Here we have 12 films that contain zinc, and we want the one whose band gap is 1.7 eV, give or take 0.1 eV. The band gap of each candidate gets calculated with PBE in VASP, one after the other. Earlier calculations have the mean nearest-neighbour distance for all the candidates, listed below.

```
candidate         crystal structure                     film  mean nearest-neighbour distance (Å)
Zn3HgS4(010)                     Cm                    3.9 Å                                 2.30
ZnCd3Te2Se2(010)                 Cm                    6.6 Å                                 2.61
MgZn(100)                         –   8 Å, Mg at the surface                                 2.76
Zn3Ga2(10-10)                     –  12 Å, Ga at the surface                                 2.66
Nb3ZnNi(110)                   I4mm                    7.0 Å                                 2.65
ZnCdSeS(11-20)                  R3m                    8.2 Å                                 2.41
Zn2CdS3(100)                 Cmc2_1                   11.9 Å                                 2.35
MgZnF4(100)                    Cmmm                   10.1 Å                                 2.00
ZnPtSn2(11-20)                P-3m1                    4.4 Å                                 2.64
MgZn3SeS3(11-20)                R3m                    3.9 Å                                 2.30
ZnBe3O4(010)                   Amm2                   17.0 Å                                 1.67
ZnSiN2(100)                  Pna2_1                    7.9 Å                                 1.76
```

So for films that contain zinc, earlier results say the mean nearest-neighbour distance and the band gap mostly move in opposite directions. A larger mean nearest-neighbour distance tends to mean a smaller band gap, and we pick on that basis.

1. First up is Zn2CdS3(100), at 2.1 eV.
2. The result exceeds the target, and the search turns to a larger mean nearest-neighbour distance. The choice is ZnCdSeS(11-20), at 2.41 Å, which yields 1.7 eV.

So this is the crystal we were looking for.